**Screening crystals that contain sulfur for cohesive energy**

Among 13 crystals that contain sulfur, one with a cohesive energy of 4.080 eV/atom within 0.030 eV/atom is sought. Candidates are calculated one after another using AFQMC in the unnamed plane-wave code. The geometries used here come from an earlier relaxation with HSE06.

The mean atomic mass of each candidate is already known and is listed below.

```
candidate          mean atomic mass (u)
MgCdS2 (P3m1)                     50.21
CaCu2S2 (P-3m1)                   46.26
LiBS2 (I-42d)                     20.47
MgCdS2 (P-4m2)                    50.21
MgS (zinc blende)                 28.18
LiAgB2S4 (I-4)                    33.08
AlCuS2 (R-3m)                     38.66
AgBS2 (I-42d)                     45.70
PbS (rock salt)                  119.63
GaCdAsS (R3m)                     72.28
AlAgS2 (P3m1)                     49.74
AlAuS2 (P3m1)                     72.02
MgGeS3 (R-3)                      38.62
```

The choice of candidates rests on a trend seen in earlier results for crystals that contain sulfur, where a higher mean atomic mass mostly comes with a lower cohesive energy.

1. For the first candidate, LiAgB2S4, the calculation gives 4.240 eV/atom.
2. A result above the target calls for a crystal with a higher mean atomic mass. The next candidate, AgBS2 (45.70 u), gives 4.096 eV/atom.

With its result inside the tolerance, this crystal is the one sought, and no further candidates are examined.